**Selecting from crystals that contain palladium by maximum atomic spin moment**

The target is a maximum atomic spin moment of 1.83 μB, with a tolerance of 0.10 μB. We compute candidates from 12 crystals that contain palladium one after the other, using PBEsol in FLEUR MaX-R8.1.

The following table gives the density of states near the Fermi level of the candidates, as obtained in earlier calculations.

```
candidate          DOS within 0.2 eV of the Fermi level (states/eV per atom)
FeCo2Pd3 (Pmm2)                                                         1.00
CeHgPd (P-62m)                                                          2.54
CoPd (P4/mmm)                                                           1.21
Co3Pd (P4/mmm)                                                          1.14
Fe4Ni2PdPt (Pmm2)                                                       0.76
Fe3CoAuPd (Amm2)                                                        0.67
Mn2PdPt (Pmmm)                                                          0.46
Ni3Pd (P4/mmm)                                                          1.58
FeCo6Pd (Pmm2)                                                          0.93
FePd6Pt (P4/mmm)                                                        1.18
Fe5Co4Pd (P4/mmm)                                                       0.73
NiPd (Pmmn)                                                             1.57
```

Among crystals that contain palladium, a higher density of states near the Fermi level has mostly gone together with a smaller maximum atomic spin moment in earlier results, and the search makes use of this.

For NiPd, the first candidate, we obtain a maximum atomic spin moment of 0.82 μB.

Too low. Next comes FeCo2Pd3, with a lower density of states near the Fermi level of 1.00 states/eV per atom. We obtain 3.02 μB.

From a linear estimate through the last two points, the target lies at a density of states near the Fermi level of about 1.31 states/eV per atom. CoPd, at 1.21 states/eV per atom, comes closest and returns 1.90 μB.

This crystal is the one the search looks for, and the search ends after three runs.